The aim is to find the biaxial strain in the (0001) plane giving WMoS4 (R3m) a band gap of 0.48 eV, accurate to 0.02 eV. Each run is a PBE+D3(BJ) calculation in VASP 6.6.1. We can run calculations at 0, +0.75, +1.5 and +2.25 % and at no other settings.

At 0 %, the first value obtained is 0.83 eV. With the first run at the end of the available range and its result too high, the search can only move one way. Next is +1.5 %, which gives 0.60 eV. A straight line through the last two runs reaches the target at about +2.28 %. The nearest available setting is +2.25 %, which gives 0.47 eV. This is within tolerance. The answer is +2.25 %, where the value is 0.47 eV, found after three runs.

All of the runs above are collected in the following table, in the order in which they were made.

```json
[
  {"strain (%)": 0, "band gap (eV)": 0.83},
  {"strain (%)": 1.5, "band gap (eV)": 0.60},
  {"strain (%)": 2.25, "band gap (eV)": 0.47}
]
```